# Dependence of the volume per atom of K2InAuI6 (P4/mmm) on pressure

The pressure at which the volume per atom of K2InAuI6 (P4/mmm) reaches 42.18 Å³, within 0.40 Å³, is determined from PBE calculations performed with Quantum ESPRESSO. No settings other than 0, 2, 4 and 6 GPa were available for the calculations.

A value of 38.86 Å³ results from the initial calculation at 2 GPa.

The current value was too low. Given that pressure lowers the volume per atom, a run at 0 GPa was carried out, and 42.11 Å³ was found. The target of 42.18 Å³ is thus met within the tolerance, and no further runs were required.